At what strain along [110] under uniaxial stress does the density of LaIr2 (cubic Laves) come to 14.95 g/cm³, give or take 0.01 g/cm³? This search answers the question with PBE calculations run in GPAW. Runs are available at -1.2, 0, +1.2 and +2.4 % and at no other settings.

A first calculation at 0 % returns 15.02 g/cm³. The value obtained so far is too high. Since stretching a crystal usually lowers its density, the next run uses +1.2 %, which gives 14.95 g/cm³. With this result inside the tolerance, we stop after two runs.